Searching crystals of 5 elements for a target band gap

Among 12 crystals of 5 elements, we seek one with a band gap of 2.6 eV, allowing a deviation of 0.1 eV. Each candidate is calculated separately with PBEsol, using Quantum ESPRESSO. For each candidate, the volume per atom is already available from earlier calculations and is collected in the table that follows.

```
candidate       structure  volume per atom (Å³)
SrLaTiAlO6          F-43m                11.236
MgZrHfPbO6            I-4                12.746
KCd2BO3F2             R32                19.788
Na2InH4ClO4        P4/nmm                13.149
AlGa2BAs2N2            Pm                14.581
SrZr2Nb2Pb2O12       R-3m                13.935
Ba2Ca2Zn3HgO8      P4/mmm                14.954
BaSrTiSnO6           Pmmm                12.954
Cs2CdSeSO6            R3m                17.877
Al2GaSb3As4P2          Cm                23.583
KCaNbSnO6           F-43m                12.861
BaSrHfTiO6         P4/mmm                13.208
```

Among crystals of 5 elements, earlier results indicate that a larger volume per atom mostly goes with a smaller band gap, so the search was steered by the volume per atom of each candidate.

1. The first candidate is Ba2Ca2Zn3HgO8, which gives 0.0 eV.
2. That result is too low, so the next candidate is a crystal with a smaller volume per atom: SrLaTiAlO6, whose volume per atom is 11.236 Å³. It gives 2.9 eV.
3. A linear estimate from the last two results suggests a volume per atom of about 11.621 Å³. Among the crystals not yet calculated, MgZrHfPbO6 is the closest, at 12.746 Å³, and its result is 3.1 eV.
4. Contrary to the rule of thumb, MgZrHfPbO6 took the value further from the target. The volume per atom evidently does not decide the outcome by itself, and the search goes on. Being above the target, this calls for a larger volume per atom. The next candidate is therefore AlGa2BAs2N2, whose volume per atom of 14.581 Å³ leads to 0.0 eV.
5. Drawing a straight line through the two most recent results places the target near a volume per atom of 13.042 Å³. The nearest remaining candidate is BaSrTiSnO6 (12.954 Å³), which yields 2.7 eV.

With this the search ended, since this crystal meets the target of 2.6 eV, after five runs in total.